The question is which biaxial strain in the (0001) plane brings the band gap of ScAlGa2O6 (R3) to 4.36 eV, within 0.02 eV. Runs with PBEsol in Quantum ESPRESSO are used to find it. The search is restricted to -2.25, -1.5, -0.75 and 0 %, since runs are possible at these settings alone.

At 0 %, the result is 4.12 eV. The first run was made at an extreme setting. Its result was too low. This left only the settings on one side as candidates. The next choice was -1.5 %, which gave 4.35 eV. This result lies within the tolerance, so the search ends here.